Selecting a crystal with a prescribed ionisation energy from films with (11-20) faces that contain sulfur

The search covers 14 films with (11-20) faces that contain sulfur and seeks an ionisation energy of 7.28 eV, within 0.07 eV. The ionisation energy of each candidate is calculated separately with PBE0@PBE in GPAW. Structural relaxation preceded these calculations and was performed with PBEsol.

For each candidate, the band gap is known from earlier calculations and is given below.

```
candidate,crystal structure,film,band gap (eV)
MgCdS2(11-20),P3m1,6.1 Å,4.29
MgZn2SeS2(11-20),P3m1,7.8 Å,4.31
SnPbSeS(11-20),R3m,4.2 Å,2.57
ZnHgSeS(11-20),R3m,8.1 Å,2.82
CdS(11-20),wurtzite,6.2 Å,3.70
Mg2Zn2SeS3(11-20),P3m1,5.9 Å,4.48
Li2Ga2S3O(11-20),–,"8 Å, O at the surface",4.16
Cd2SeS(11-20),P3m1,6.3 Å,3.47
AlInS3(11-20),R3c,6.3 Å,2.95
Be2CdHgS4(11-20),P3m1,3.7 Å,4.13
K2SBr2O5(11-20),–,"12 Å, S at the surface",5.15
Zn3SeS2(11-20),P3m1,7.7 Å,4.14
Sr2SO(11-20),R-3m,3.9 Å,3.97
CdZnS2(11-20),P3m1,5.9 Å,4.08
```

Among films with (11-20) faces that contain sulfur, a larger band gap mostly goes with a higher ionisation energy, according to earlier results. The search makes use of this.

The calculation for Be2CdHgS4(11-20), taken first, yields 7.11 eV. Because the result is too low, MgCdS2(11-20) is calculated next. Its band gap of 4.29 eV is larger, and it yields 7.27 eV. With this result the search for a crystal matching 7.28 eV is complete.